The goal is an ionisation energy of 6.12 eV, with a tolerance of 0.05 eV. We go through 10 sheets that contain titanium one at a time and calculate the ionisation energy with PBE+D3(BJ) in VASP. Earlier calculations provide the following values of the band gap for the candidates.

```
candidate,form,band gap (eV)
ZrHf2Ti2S10,single layer,0.59
Ti2Sn3S10,single layer,0.87
TiPbI3Cl3,single layer,1.21
Zr2TiSe3S3,2 layers,0.16
Hf2TiS6,2 layers,0.51
TiSn3Se8,2 layers,0.16
TiCdCl6,2 layers,1.99
ZrTi2SnS8,2 layers,0.26
TiPbBr6,single layer,1.50
TiS3,2 layers,0.27
```

Among sheets that contain titanium, a larger band gap mostly goes with a higher ionisation energy, according to earlier results. The search uses this to choose among the candidates. The first candidate is Ti2Sn3S10, with an ionisation energy of 6.36 eV. The result lies above the target. We move to a smaller band gap and take ZrHf2Ti2S10 (0.59 eV), which yields 6.11 eV. This meets the target of 6.12 eV, and the search stops after two runs.